Searching crystals that contain lithium for a wanted band gap

The target was a band gap of 5.912 eV, within 0.400 eV. The candidates were 14 crystals that contain lithium. I calculated one at a time, with PBE0@PBE in GPAW. The structures were relaxed with PBE before these calculations. The table lists the mean atomic mass of each candidate. These values were known beforehand.

\begin{tabular}{lr}
\hline
candidate & mean atomic mass (u) \\
\hline
KLiTa2O6 (R3) & 50.4 \\
KLiSnN2 (P-4m2) & 38.6 \\
LiHF2 (R-3m) & 11.5 \\
Li3Sb (P6\_3/mmc) & 35.6 \\
Na7LiB4O10 (P1) & 16.9 \\
KLiNb2O6 (R3) & 32.8 \\
CaLiAlF6 (P-31c) & 20.9 \\
LiNbO3 (Cmcm) & 29.6 \\
LiCl (wurtzite) & 21.2 \\
CsLiH4SO5 (Cm) & 21.3 \\
LiZnP (half-Heusler) & 34.4 \\
Li4PdPtF12 (R-3m) & 31.0 \\
LiYTeO (P3m1) & 59.9 \\
LiGaAs2O7 (C2) & 30.8 \\
\hline
\end{tabular}

The choice follows a trend seen for crystals that contain lithium: where the mean atomic mass is higher, the band gap is mostly smaller.

1. The first run was for KLiTa2O6. It gave a band gap of 5.148 eV.
2. The value was too low, so the next candidate needed a lower mean atomic mass. KLiSnN2 has 38.6 u. Its result was 2.001 eV.
3. The result for KLiSnN2 moved away from the target, against the rule of thumb. So mean atomic mass isn't all that counts. I carried on with the search. To bring the value up, I turned to a crystal with a lower mean atomic mass. That was CsLiH4SO5, at 21.3 u, which gave 6.479 eV.
4. That is too high, so I picked a crystal with a higher mean atomic mass: LiNbO3, at 29.6 u. It gave 6.032 eV.

That matches 5.912 eV within the tolerance. This is the one. It took four runs.